Target: a density of 3.08 g/cm³ ± 0.01 g/cm³ for Al2AsP (P3m1). Runs with LDA in GPAW vary the biaxial strain in the (0001) plane until the target is met. Runs are possible only at 0, +1.2, +2.4 and +3.6 %.

The first try uses +2.4 % and yields 3.02 g/cm³. Because stretching a crystal usually lowers its density, a value that is too low calls for a step toward +1.2 %. That run yields 3.08 g/cm³. That is within the tolerance. The search ends after two runs.